This entry tracks a search over biaxial strain in the (001) plane for AlGa5Sb6 (C222). The target is a mean nearest-neighbour distance of 2.6615 Å within 0.0020 Å, and each run uses PBE in VASP. Runs can be done at -4.5, -3, -1.5 and 0 % only.

Starting point 0 % yields 2.6921 Å. Because stretching a crystal usually moves its atoms apart, a value that is too high means stepping toward −1.5 %. Result: 2.6764 Å.

From the last two runs, a linear estimate gives roughly −2.9 %. The closest setting that can be run is −3 %, and it yields 2.6612 Å. That is within tolerance, so the search stops here.